### Identification of a crystal with a given band gap from among crystals of space group P3m1 that contain phosphorus

Using r2SCAN in VASP 6.6.1, the band gap is calculated for one candidate after another, in order to find which of 9 crystals of space group P3m1 that contain phosphorus reaches 1.34 eV within 0.08 eV. The volume per atom of each candidate is known from earlier calculations and is listed below.

| candidate | volume per atom (Å³) |
|---|---|
| Ga3AsP2 | 21.1 |
| Ga4SbP3 | 22.3 |
| GaIn2P3 | 23.9 |
| Ga4AsP3 | 20.9 |
| Ga4Sb3P | 26.6 |
| AlGa2P3 | 20.4 |
| Ga2SbP | 24.4 |
| Ga3As2P | 21.9 |
| Al2GaP3 | 20.4 |

The choice is guided by earlier results for crystals of space group P3m1 that contain phosphorus: where the volume per atom is larger, the band gap mostly takes a smaller value. The search begins with Al2GaP3. Its band gap is calculated to be 1.88 eV. Since the value is too high, a candidate with a larger volume per atom is chosen, namely Ga3As2P (21.9 Å³). The calculation gives 1.28 eV. The search is thus complete: this crystal meets the requirement within the tolerance.